To find which of 10 crystals of three elements reaches a formation energy of −1.94 eV/atom within 0.07 eV/atom, we ran SevenNet-0 calculations in SevenNet 0.13.0, one candidate at a time. The mean nearest-neighbour distance of each candidate was already known from earlier calculations and is listed below.

```
candidate,mean nearest-neighbour distance (Å)
Ti3TaMn4 (Fmmm),2.5905
Ga5As4P (Imm2),2.4468
NbWC2 (R-3m),2.2082
CoSiGe (P4/nmm),2.3737
FeNi2Mo (P4/mmm),2.4938
HfNbFe4 (F-43m),2.5870
Na8HfO6 (R-3),2.2461
CsGaCl3 (Fm-3m),2.7385
NbVC (P2_1/m),2.0818
LaAlO3 (R-3c),2.0362
```

The choice followed earlier results for crystals of three elements, in which a larger mean nearest-neighbour distance was mostly accompanied by a higher formation energy.

We started with NbWC2, which gave −0.19 eV/atom. Since the result was too high, we chose LaAlO3, with a smaller mean nearest-neighbour distance (2.0362 Å). Its result was −3.34 eV/atom. A linear estimate gave about 2.1126 Å for the mean nearest-neighbour distance. The closest candidate left was NbVC, with 2.0818 Å, and it came out at −0.41 eV/atom. After three runs, the search was stopped. The earlier results and the search rule pointed to a mean nearest-neighbour distance between 2.0362 Å and 2.0818 Å for a target of −1.94 eV/atom. No untried candidate lay in that interval, and the nearest value found was −3.34 eV/atom, for LaAlO3.